We look for a crystal with a density of 5.479 g/cm³, within 0.090 g/cm³, among 11 crystals of space group Cm. Each candidate is calculated separately with PET-MAD-S 1.6, using UPET 0.3.1. The table below gives the known mean atomic mass of every candidate.

```json
[
  {"candidate": "TaSi3Ge3C", "mean atomic mass (u)": 61.89},
  {"candidate": "ZrWN", "mean atomic mass (u)": 96.36},
  {"candidate": "Al2InB3N6", "mean atomic mass (u)": 23.77},
  {"candidate": "Ge3Sn5C2", "mean atomic mass (u)": 83.55},
  {"candidate": "Y3Sc2InN6", "mean atomic mass (u)": 46.29},
  {"candidate": "GaIn3Sb2As2", "mean atomic mass (u)": 100.94},
  {"candidate": "Si7Ge9", "mean atomic mass (u)": 53.14},
  {"candidate": "Al6GaInAs2P6", "mean atomic mass (u)": 42.63},
  {"candidate": "In2AsN", "mean atomic mass (u)": 79.64},
  {"candidate": "Al2GaIn2Sb5", "mean atomic mass (u)": 96.21},
  {"candidate": "B4SbAs3", "mean atomic mass (u)": 48.72}
]
```

The search is guided by a trend seen in earlier results for crystals of space group Cm, where a higher mean atomic mass mostly comes with a higher density. The search starts with Si7Ge9. Its calculated density is 4.089 g/cm³. As the result falls short of the target, we turn to a crystal with a higher mean atomic mass, namely TaSi3Ge3C (61.89 u), which yields 5.445 g/cm³. This crystal is therefore the one that was looked for, and the search ends here.